At which biaxial strain in the (10-10) plane does the strain normal to the plane of HfSiO4 (P-6m2) come to −2.54 %, within 0.30 %? Calculations with SevenNet-0 in SevenNet 0.13.0 are used to answer this. The available settings are limited to -2, -1, +1 and +2 %.

At −1 %, the first calculation gives 1.34 %. So far the result is too high. It is known that a crystal that is stretched in a plane usually gets thinner across it. This points to +2 % as the next setting, and it gives −2.69 %. This run is within the tolerance. No further settings are tried. Interpolated between the runs, the setting for exactly −2.54 % is about +1.89 %.